Search over 13 crystals that contain mercury for a maximum atomic spin moment of 6.63 μB within 0.20 μB. Method: PBE+U in VASP, one candidate per run.

Earlier calculations give the volume per atom of each candidate:

```
candidate    structure  volume per atom (Å³)
V2HgP2O10         Fdd2                 11.60
Gd3Ga8Au2Hg       Immm                 20.09
EuHgO2          P6_322                 19.13
Co5HgO8          F-43m                 10.36
Nb2CoHg2O8        C2/c                 13.15
FeHg2F6          P-3m1                 16.63
K2MnHgF6        I4/mmm                 17.33
V2HgO4          I4_1/a                 12.75
Ba2GdZnHg10       Immm                 27.91
Fe2HgO4       I4_1/amd                 12.62
V2Hg2OF6      I4_1/amd                 14.80
NaFeHgF6          P321                 14.74
Cs2MnHgF6       I4/mmm                 18.54
```

The choice is guided by earlier results for crystals that contain mercury: a larger volume per atom mostly means a larger maximum atomic spin moment. The first run, for Cs2MnHgF6, gives 4.63 μB. Below the target, so a larger volume per atom is needed: Gd3Ga8Au2Hg, at 20.09 Å³, gives 6.95 μB. The last two results, joined by a straight line, point to a volume per atom near 19.88 Å³. EuHgO2, at 19.13 Å³, comes nearest and gives 6.71 μB. The result meets 6.63 μB within the tolerance, and this crystal is the one looked for.